This search finds the biaxial strain in its plane that gives BiSbTe3 (single layer) an ionisation energy of 5.50 eV, within 0.01 eV. Each run is an LDA calculation in GPAW. The accessible settings are limited to 0, +0.8, +1.6 and +3.2 %.

The search starts at +0.8 %, which gives 5.38 eV. The value lies below the target. With one point the direction is unknown, so a second run follows at 0 %, giving 5.32 eV. That moved away from the target, so the search turns to +1.6 % on the other side, which gives 5.43 eV. By a linear estimate the target lies at about +2.62 %. The run at +3.2 %, the nearest setting, gives 5.50 eV. The value falls within the tolerance, and no further runs are needed.

The table gives every run from this text, in order of execution.

| strain (%) | ionisation energy (eV) |
|---|---|
| 0.8 | 5.38 |
| 0 | 5.32 |
| 1.6 | 5.43 |
| 3.2 | 5.50 |